## Determination of the pressure that yields a prescribed density in K (bcc)

At which pressure does the density of K (bcc) come to 1.264 g/cm³, within 0.030 g/cm³? This is determined below with PBEsol in VASP. The settings considered here are restricted to 0, 2, 4 and 6 GPa.

A first calculation at 0 GPa gives 0.918 g/cm³. It is known that pressure raises the density. With the current value too low, the calculation was therefore repeated at 2 GPa, which yielded 1.244 g/cm³. This lies within the tolerance, and the search was concluded after two runs.